# Screening point defects in crystals that contain nitrogen for a target value of substitution energy

Which of 12 point defects in crystals that contain nitrogen has a substitution energy of −1.430 eV, within 0.300 eV? Calculations with PBEsol in Quantum ESPRESSO answer this, one candidate at a time.

For each of the candidates, the change in volume per atom has been determined in previous calculations. The values are as follows.

| candidate | crystal structure | defect | change in volume (%) |
|---|---|---|---|
| Sc3InN4 | Pmmm | O-doped, cell of 32 atoms | −0.179 |
| Hf2TaNbN4 | P-6m2 | Sn-doped, cell of 32 atoms | 1.515 |
| Zr2SN2 | C2/m | As-doped, +2.4% biaxial strain in the (11-20) plane, cell of 35 atoms | 0.132 |
| Y2Sc3N5 | Immm | O-doped, cell of 30 atoms | −0.364 |
| Ga2InN3 | P6_3mc | Al-doped, cell of 36 atoms | −0.420 |
| Al3P2N | C222 | Si-doped, cell of 24 atoms | 6.274 |
| TiN | NiAs type | O-doped, cell of 36 atoms | 0.079 |
| ZrHfTiN3 | P3m1 | O-doped, cell of 24 atoms | 0.264 |
| Nb2W3C2N3 | P3m1 | P-doped, cell of 40 atoms | 1.987 |
| Ta4N5 | I4/m | As-doped, cell of 36 atoms | 3.721 |
| HfTiN2 | P4/mmm | Se-doped, cell of 32 atoms | 4.569 |
| Hf3Ge3N8 | R3 | C-doped, cell of 28 atoms | 1.457 |

Previous calculations on point defects in crystals that contain nitrogen indicate that the substitution energy is mostly higher where the change in volume per atom is larger. This relation, limited to point defects in crystals that contain nitrogen, is used to choose the next candidate.

We begin with As-doped Zr2SN2, for which the calculation gives 2.765 eV. Being too high, this points towards a smaller change in volume per atom. The candidate Al-doped Ga2InN3, with a change in volume per atom of −0.420 %, gives −1.646 eV. This is the crystal that was sought, and the search ends here.